Sought: the biaxial strain in the (10-10) plane that gives Al4Ni3Cu2Pt (P3m1) a density of 7.057 g/cm³ ± 0.007 g/cm³. Method: PW91. Program: SIESTA. Calculations are available only at -0.5, 0, +0.5 and +1 %.

An initial calculation at 0 % gives 7.113 g/cm³. The result is too high. The next setting, +0.5 %, was taken on the side indicated by the fact that stretching a crystal usually lowers its density. It gave 7.076 g/cm³. The last step went in the right direction but not far enough. The next run, at +1 %, gives 7.041 g/cm³. The target 7.057 g/cm³ lies between the results for +0.5 % and +1 %, which are adjacent settings. Neither is within the tolerance. Of the two, +1 % is closer (7.041 g/cm³). A straight line between them gives about +0.77 % for the target.

Runs are tabulated below in the sequence in which they were performed.

```
strain (%)  density (g/cm³)
0                     7.113
0.5                   7.076
1                     7.041
```